Problem: from 12 crystals that contain gallium, find a crystal with a formation energy of −0.1518 eV/atom (tolerance 0.0200 eV/atom). The formation energy is computed with LDA in CP2K 2026.2 for one candidate at a time. The following table gives the known mean atomic mass of every candidate.

| candidate | structure | mean atomic mass (u) |
|---|---|---|
| Al3GaSb4 | P-43m | 79.71 |
| AlGaIn2As4 | Amm2 | 78.25 |
| AlGaAsP | R3m | 50.65 |
| AlGaPN | P222_1 | 35.42 |
| GaAlP2 | Cm | 39.66 |
| Ga2SbP | I-42d | 73.05 |
| GaSiGeO6 | P2 | 29.60 |
| Ca2GaSb | Amm2 | 67.91 |
| Ga2AsP | Pmn2_1 | 61.34 |
| GaAlAs2 | R-3m | 61.64 |
| Al2GaInSb4 | Cm | 90.69 |
| Al2Ga2SbAs3 | Cmm2 | 67.49 |

The choice is guided by a trend seen in earlier results for crystals that contain gallium: where the mean atomic mass is higher, the formation energy is mostly higher. First, GaAlP2 is calculated, with a formation energy of −0.5243 eV/atom. The result is below the target. The next candidate should have a higher mean atomic mass, and Ga2AsP (mean atomic mass 61.34 u) gives −0.3740 eV/atom. This is too low, so a crystal with a higher mean atomic mass is taken next: Ca2GaSb, with 67.91 u. It gives −0.7795 eV/atom. Against the rule of thumb, Ca2GaSb lies further from the target than the previous candidate. Factors other than the mean atomic mass also play a part. The search continues. Since the value falls short of the target, we turn to a crystal with a higher mean atomic mass, Al2GaInSb4 (90.69 u). Its result is −0.1552 eV/atom. Its result lies within the tolerance, so this is the crystal that was looked for.